### Finding a crystal with a given ionisation energy among films that contain zinc

The question is this. Which of 13 films that contain zinc has an ionisation energy of 5.12 eV, within 0.05 eV? The ionisation energy is calculated for one candidate at a time, with PBE in Quantum ESPRESSO.

Earlier calculations give the band gap for every candidate. The following table lists them.

```
candidate          crystal structure                     film  band gap (eV)
MgZnCdO3(11-20)                 P3m1                    7.9 Å           0.92
ZnHg2SeS2(11-20)                P3m1                    4.2 Å           1.54
Mg5ZnO6(100)                    C2/m                   12.8 Å           3.12
HgZnTe2(11-20)                   R3m                   11.3 Å           0.80
Zn3CdO4(10-10)                     –  11 Å, Cd at the surface           0.45
Zn5TeSe2S2(100)                I-4m2                    6.1 Å           1.46
ZnBeSe2(110)                   I-42d                    7.8 Å           2.66
MgZn3Te2S2(11-20)               P3m1                    8.3 Å           1.97
Zn5Se3S2(100)                  I-4m2                    8.0 Å           1.97
ZnSe(11-20)                 wurtzite                    8.1 Å           2.06
ZnHgSeS(11-20)                   R3m                    8.3 Å           1.14
SrZn2Sb2(11-20)                P-3m1                    9.1 Å           0.73
ZnCdBrN(11-20)                   R3m                    3.5 Å           0.37
```

Among films that contain zinc, a larger band gap mostly goes with a higher ionisation energy. We use this to guide the search.

1. We begin with MgZn3Te2S2(11-20). The result is 5.46 eV.
2. This is too high. The next candidate should have a smaller band gap. We take Zn5TeSe2S2(100), with a band gap of 1.46 eV. It gives 5.20 eV.
3. A linear estimate from the last two results points to a band gap near 1.30 eV. The closest candidate left is ZnHgSeS(11-20), with 1.14 eV. Its value is 5.75 eV.
4. This result for ZnHgSeS(11-20) runs against the rule of thumb. Other factors besides the band gap play a part. The search proceeds. To bring the value down, a crystal with a smaller band gap is chosen. This is ZnCdBrN(11-20) (0.37 eV), which gives 4.53 eV.
5. A straight line through the two latest results suggests a band gap of about 0.74 eV. Since SrZn2Sb2(11-20) lies nearest, at 0.73 eV, it is calculated next. The value is 3.83 eV.
6. Contrary to the guide, SrZn2Sb2(11-20) took us further from the target. Evidently the band gap does not decide everything. We go on. A result that low called for a larger band gap. The next candidate, MgZnCdO3(11-20), with a band gap of 0.92 eV, gave 5.17 eV.

With this result the target is met. The search ends here.